This search looked for the shear strain between [0001] and [1-100] at which LiScF4 (R-3m) had a minimum direct gap of 8.206 eV, within 0.006 eV. All runs used HSEsol in VASP. The geometries came from an earlier relaxation with PBE. Runs could be carried out only at 0, +1.5, +3 and +4.5 %.

The first run, at +1.5 %, gave 8.283 eV. The value was above the target. Since a single run gave no direction, we tried +4.5 % next, which gave 8.205 eV. This met the requirement, and no further runs were made.